Here is our question. At which strain along [0001] under uniaxial stress does the minimum direct gap of AlIn4P5 (R3m) reach 0.954 eV, within 0.010 eV? We answer it with PBEsol calculations in VASP. Keep in mind that only a few settings are available. They are -2, -1, 0, +1 and +2 %.

At 0 %, the first calculation yields 0.891 eV.

This value is too low. One run does not tell us which way to go. So we make a second run at -2 %, which gives 0.994 eV.

A linear estimate from the last two runs points to about -1.2 %. We cannot use that exact value. The closest setting is -1 %, and it gives 0.950 eV.

The result is close enough to the target of 0.954 eV. We can stop the search now.